Among 9 crystals that contain indium, one with a transverse speed of sound of 2.33 km/s, within 0.08 km/s, is sought. Each candidate gets its own PET-OMAD-S calculation in UPET 0.3.1. The table gives the mean atomic mass of each candidate, known in advance.

| candidate | structure | mean atomic mass (u) |
|---|---|---|
| In4As2PN | Pm | 81.76 |
| Al2InSb3 | P3m1 | 89.01 |
| AgInTe2 | R3m | 119.47 |
| In6Sb2AsP3 | P3m1 | 91.69 |
| Al2InCu3O6 | C2/m | 37.95 |
| In7CuAu4 | P-43m | 137.93 |
| AlIn3Sb2P2 | Amm2 | 84.61 |
| InB2N3 | P3m1 | 29.74 |
| Lu2ScIn9 | P-3m1 | 119.02 |

Guide for the choice: in earlier results for crystals that contain indium, mean atomic mass and transverse speed of sound mostly move in opposite directions, a higher mean atomic mass with a lower transverse speed of sound.

1. Starting with Lu2ScIn9: 1.63 km/s.
2. That is below the target, so the next candidate should have a lower mean atomic mass: Al2InSb3, whose mean atomic mass is 89.01 u. It gives 2.29 km/s.

That matches the target of 2.33 km/s within the tolerance. Search done after two runs.